Target: a volume per atom of 22.295 Å³, within 0.500 Å³. Candidates: 8 crystals of space group R3m. Each is calculated in turn with r2SCAN+D3(BJ)-ATM in the unnamed code. The mean atomic mass is available for all candidates. The table shows it.

| candidate | mean atomic mass (u) |
|---|---|
| Al2InBSb4 | 83.33 |
| CsKNb2O6 | 45.38 |
| ZrHf2TiO8 | 52.01 |
| ZnAlAsSe | 61.56 |
| MoTeSe | 100.84 |
| Al2InBAs4 | 59.91 |
| Al2InBP4 | 37.94 |
| Ga4In4BiSb3As4 | 100.76 |

Earlier results for crystals of space group R3m show a trend. Those with a higher mean atomic mass mostly have a larger volume per atom. This guides the choice of candidates.

Ga4In4BiSb3As4 is calculated first. It gives 28.729 Å³.

Too high. The next pick is Al2InBSb4, whose mean atomic mass is lower, at 83.33 u. It gives 27.724 Å³.

The last result is too high. A crystal with a lower mean atomic mass is next. This is ZnAlAsSe, with a mean atomic mass of 61.56 u. It gives 22.523 Å³.

This is the crystal looked for. The search concludes.